Using SCAN in VASP 6.6.1, we calculate the minimum direct gap of one candidate after another from 15 crystals that contain zinc until one comes within 0.1 eV of 2.9 eV. The crystal structures had been relaxed beforehand with another method, PBE. For each candidate we already know the mean atomic mass, as listed below.

```
candidate,structure,mean atomic mass (u)
ZnSnO2,R-3m,54.02
ScZnInC2,P-4m2,49.84
Li2ZnSnS4,I-42m,40.78
Mg6ZnO7,R-3m,23.09
Zn2Cd3TeSe4,Cm,91.15
ZnCdO2,R3m,52.45
ZnCdSe2,R3m,83.93
ZnO,P4_2/mnm,40.69
Zn2Cd3HgSe6,P3m1,95.20
ZnSnO3,R3c,46.42
Zn3AlInO6,R3m,39.45
ZnSiN2,Pna2_1,30.37
MgZnO2,P3m1,30.42
Zn2Cd3HgTe6,P3m1,119.51
Zn2As2O7,C2/m,35.69
```

For crystals that contain zinc, previous results indicate that the minimum direct gap is mostly smaller where the mean atomic mass is higher. The search makes use of this when choosing the next crystal.

Starting with ScZnInC2, we obtain a minimum direct gap of 0.5 eV. The result is below the target. We therefore move to a lower mean atomic mass and take Mg6ZnO7 (23.09 u), which gives 4.0 eV. Assuming a straight line through the last two results gives an estimated mean atomic mass of 31.50 u. Of the candidates still open, MgZnO2, with 30.42 u, is closest. It gives 2.1 eV. The last two results, taken on a straight line, point to a mean atomic mass of about 27.33 u. We therefore take ZnSiN2, whose mean atomic mass of 30.37 u is nearest, and obtain 3.9 eV. This brings the search to a close after four runs. The target was 2.9 eV, and the results indicate that the wanted crystal should have a mean atomic mass between 30.37 u and 30.42 u. Since no untried candidate lies between these values, nothing further is computed. The best approach came from MgZnO2, at 2.1 eV.